Which of 12 crystals of 5 elements has a band gap of 0.5 eV, within 0.1 eV? The band gap is calculated with PBEsol in FLEUR MaX-R8.1, one candidate at a time. Already known for all candidates is the mean atomic mass:

```
candidate       structure  mean atomic mass (u)
MgGa3InCdO8           R3m                 42.05
Sc2Nb2AlGa3Sb4         Cm                 83.24
BaSrZrTiO6           Pmm2                 46.00
CsRbNaScF6          F-43m                 40.03
TiNbVMoSi4           Pmm2                 50.00
ZnBeGeSnP4            I-4                 48.70
SrHfTiPbO6            I-4                 61.72
SrZrSnPbO6         P4/mmm                 60.07
Cs2SnI4BrCl          I4mm                111.94
Sc2AlGaInN5          C2/m                 37.15
Cs2CdSnBr5Cl         Amm2                 93.19
CuAg2AuPd2Sn2          Pm                115.81
```

For crystals of 5 elements, earlier results link a higher mean atomic mass mostly to a smaller band gap. The search uses this to choose candidates. Sc2AlGaInN5 comes first and gives 0.9 eV. Too high. Next is MgGa3InCdO8, whose mean atomic mass is higher at 42.05 u, giving 1.9 eV. The result for MgGa3InCdO8 goes the wrong way, showing that mean atomic mass is not all that counts. The search continues. To bring the value down, SrZrSnPbO6 with a higher mean atomic mass (60.07 u) is calculated next: 2.0 eV. With SrZrSnPbO6, the result moves away from the target despite its mean atomic mass. The search proceeds. Since the value is too high, the search moves to a higher mean atomic mass: Cs2CdSnBr5Cl (93.19 u), giving 0.5 eV. The result is within the tolerance, and this crystal is the one sought.